Matching a target lattice parameter c in Zn5Se2S3 (R3m) by varying the pressure

The question here is at which pressure the lattice parameter c of Zn5Se2S3 (R3m) reaches 47.39 Å, within 0.03 Å. We answer it with r2SCAN+D3(BJ)-ATM calculations in the unnamed plane-wave code. We were able to run the calculations at 0, 1, 2 and 3 GPa, and at no other settings.

At 0 GPa, the starting point, the result is 47.57 Å. Because pressure usually shortens the lattice parameters, a result that is too high tells us which side of the range to try next. We therefore choose 2 GPa and obtain 47.18 Å. A straight line through the last two runs reaches the target at about 0.9 GPa. The nearest available setting is 1 GPa, which gives 47.37 Å. This is within the tolerance of the target, so the search ends here.